The task is to find, among 8 crystals of space group Pm, one whose volume per atom is 27.6 Å³, within 0.4 Å³. Candidates are calculated one after another with PBEsol in VASP. Here are the candidates with their known mean atomic masses:

| candidate | mean atomic mass (u) |
|---|---|
| ZrWO5 | 50.72 |
| Si2Ge3SnPbC | 76.50 |
| ZrTiPd2Si4 | 58.03 |
| In6As5P | 91.21 |
| Fe2Co2BC | 42.06 |
| Al3Ga3In2N8 | 39.49 |
| La2MnCoSiGe | 82.07 |
| LuY3S3O3 | 58.59 |

For crystals of space group Pm, earlier results show that the volume per atom is mostly larger where the mean atomic mass is higher. We let this guide the search. Candidate one: La2MnCoSiGe. Result: 19.7 Å³. The result is below the target, which points to a crystal with a higher mean atomic mass. For In6As5P, with a mean atomic mass of 91.21 u, the value obtained is 27.8 Å³. This is the crystal we were looking for, so the search ends here.